### Finding the share of Sr replaced by Ca that gives Sr2LiPt (Cm) a prescribed mean nearest-neighbour distance

Calculations with PBEsol in the unnamed code are used to determine the share of Sr replaced by Ca at which the mean nearest-neighbour distance of Sr2LiPt (Cm) equals 2.845 Å, within 0.005 Å. It is assumed that runs are possible at 0, 33.3, 50, 83.3 and 100 % and at no other settings.

The search is begun at 50 %, where 2.780 Å is found.

This is too low, and from a single run the direction of the next step cannot be known. A second run is therefore made at 83.3 %, giving 2.744 Å.

As the last step led away from the target, the next run is placed on the other side, at 33.3 %, giving 2.797 Å.

The change was in the right direction but too small. A run at 0 %, further along, yields 2.848 Å.

The result agrees with the target within the tolerance, so the search is stopped after four runs.

The runs are collected in the following table, in the order in which they were made.

```
share replaced (%)  mean nearest-neighbour distance (Å)
50                                                2.780
83.3                                              2.744
33.3                                              2.797
0                                                 2.848
```